For Ni2SiGe (P2_1/m), the biaxial strain in the (001) plane required to bring the mean nearest-neighbour distance to 2.319 Å, within 0.001 Å, was established by a series of MACE-MPA-0 calculations with MACE. No runs are possible at settings other than -1, 0, +1 and +2 %.

A value of 2.326 Å resulted from the initial run at +2 %. The value obtained so far was too high. Since stretching a crystal usually moves its atoms apart, the search moved to 0 %, which gave 2.313 Å. The target is reached at about +0.9 % according to a straight line through the last two results. At +1 %, the closest available setting, 2.319 Å was found. This is within the tolerance, and the search was therefore ended.

The following table collects every run described in this section, in the sequence in which it was carried out.

```
strain (%)  mean nearest-neighbour distance (Å)
2                                         2.326
0                                         2.313
1                                         2.319
```